What we set out to find was the strain along [111] under uniaxial stress that brought the mean nearest-neighbour distance of AlN (zinc blende) to 1.9080 Å within 0.0006 Å, using PBE calculations in ABINIT. Only the settings -0.75, 0, +0.75 and +1.5 % are admissible for the calculations.

Our first try was at 0 %, which came out at 1.9066 Å. Since stretching a crystal usually moves its atoms apart, and our value was too low, we went to +0.75 % next. It came out at 1.9083 Å. So we had hit the target within the tolerance and stopped.